**MgO (rock salt): lattice parameter a against share of Mg replaced by Ba**

The question is what share of Mg replaced by Ba brings the lattice parameter a of MgO (rock salt) to 5.422 Å, give or take 0.060 Å. It is settled by LDA calculations in SIESTA 5.4.2. Calculations are limited to 0, 25, 50, 75 and 100 %.

Starting at 50 %, the value comes out at 5.063 Å. Too low. The direction is not yet known, so a second run is made at 75 %. It gives 5.286 Å. The last two runs, joined by a straight line, point to about 90 %. The run is made at 100 %, the nearest setting, and gives 5.458 Å. This lies close enough to the target of 5.422 Å, and the search stops after three runs.